We search for the biaxial strain in the (0001) plane that brings the density of Ba3SrNb2O9 (P6_3/mmc) to 5.466 g/cm³. The tolerance is 0.010 g/cm³. All runs use PET-OMat-S+D3(BJ) in UPET. The settings available for runs are -2.25, -1.5, -0.75 and 0 %, and no others.

First run: at −1.5 %, the value is 5.539 g/cm³. So far the result is too high. Since stretching a crystal usually lowers its density, the next run uses −0.75 %. The result is 5.487 g/cm³. That step helped, but not enough. We go on to 0 %. There the value is 5.438 g/cm³. No setting meets the target. The results for the neighbours −0.75 % and 0 % bracket 5.466 g/cm³, but both miss the tolerance. The nearest is −0.75 %, at 5.487 g/cm³. Linear interpolation puts the target near −0.43 %.

All runs described above are listed here in order.

| strain (%) | density (g/cm³) |
|---|---|
| −1.5 | 5.539 |
| −0.75 | 5.487 |
| 0 | 5.438 |